## Selecting from crystals that contain selenium by volume per atom

Among 13 crystals that contain selenium, we look for one whose volume per atom equals 27.664 Å³ to within 0.300 Å³. The volume per atom is calculated with rev-vdW-DF2 in VASP, one candidate after another.

For each candidate the mean atomic mass is already known, as the following table shows.

```
candidate            mean atomic mass (u)
MgCdSe2 (P4mm)                         74
NbSn4Se2S8 (P3m1)                      65
Pb2TeSe (Pmc2_1)                      155
SnPbSeS (Amm2)                        109
SnPbSe2 (Amm2)                        121
TaWSe3S (P3m1)                        106
Ge3SnSe4 (Pm-3m)                       82
Ga8Te3Se5 (P3m1)                       83
Hf2TeSe2S (P3m1)                      112
Mg2CdGeSe4 (Cm)                        69
Ni2P2Se3S3 (R3)                        51
HfSe2 (CdI2 type)                     112
TiTa2Sn2Se10 (P3m1)                    96
```

Since earlier results for crystals that contain selenium mostly pair a higher mean atomic mass with a larger volume per atom, we can use the mean atomic mass to steer the search among these candidates. Our first choice is Pb2TeSe, for which we obtain 32.331 Å³. As the last result is too high, we pick SnPbSe2, whose mean atomic mass of 121 u is lower, and find 27.721 Å³. With this result inside the tolerance, we have found the crystal we were looking for.